# Searching films with (11-20) faces for a crystal with a given electron affinity

The search covers 12 films with (11-20) faces and stops at one whose electron affinity is 4.9 eV, within 0.1 eV. Calculations use PBE+D3 in CP2K 2026.2, one candidate per run. A prior relaxation with PBE provided the crystal structures for these calculations. Values of the band gap, known from earlier calculations, are available for every candidate:

```
candidate          crystal structure                    film  band gap (eV)
Mg2PBr(11-20)                    R3m                  12.7 Å          0.897
In3Sb2P(11-20)                  P3m1                   4.5 Å          1.306
ZnCdTeSe(11-20)                  R3m                   8.8 Å          1.483
MgZn3O4(11-20)                  P3m1                   8.2 Å          1.647
RbLaO2(11-20)                   R-3m                   5.6 Å          1.358
Ga2AsP(11-20)                    R3m                   6.0 Å          0.422
GaInSb2(11-20)                   R3m                   6.8 Å          0.192
InN(11-20)                  wurtzite                   5.4 Å          0.373
NaLiAl2S4(11-20)                P3m1                   9.6 Å          2.233
La2SO2(11-20)                  P-3m1                   4.1 Å          2.799
InAlSb2(11-20)                   R3m                   4.5 Å          1.233
Zn6Cd2TeS7(11-20)                  –  8 Å, Te at the surface          2.262
```

Among films with (11-20) faces, a larger band gap mostly goes with a smaller electron affinity, according to earlier results. This guides the choice of candidates.

For Zn6Cd2TeS7(11-20), the first candidate, the result is 3.6 eV. The result lies below the target. Next is In3Sb2P(11-20), whose band gap of 1.306 eV is smaller, and the calculation gives 3.7 eV. Too low. The next candidate, InN(11-20), has a smaller band gap of 0.373 eV and gives 4.8 eV. That is within the tolerance, which ends the search with this crystal.